The effective electron mass of sheets that contain tellurium and a search for a target value

There are 9 sheets that contain tellurium to choose from, and the one wanted has an effective electron mass of 0.129 mₑ, to within 0.020 mₑ. Its effective electron mass is found by calculations with LDA in CP2K, done for one candidate after another. The crystal structures used here had been relaxed beforehand with a different method, r2SCAN+D3(BJ). The table below lists the minimum direct gap of each candidate, taken from earlier calculations.

```
candidate,form,minimum direct gap (eV)
MoTeS,single layer,1.5
Mo2TeS3,single layer,1.5
GeBiTe3,single layer,1.3
In4TeSeS2,single layer,1.1
GaTe,2 layers,1.3
Bi2Te3,3 layers,0.5
BiSb5Te9,2 layers,0.5
Ga2TeSe,2 layers,0.9
Bi3SbTe6,single layer,1.1
```

Among sheets that contain tellurium, a larger minimum direct gap has mostly been found together with a larger effective electron mass in earlier results, so this helped decide which candidate to try next. The first candidate is BiSb5Te9, and its effective electron mass comes out as 0.084 mₑ. This is too low, so the next candidate has a larger minimum direct gap: Ga2TeSe, with 0.9 eV. It gives 0.135 mₑ. Since this lies within the tolerance, this crystal is the one being searched for.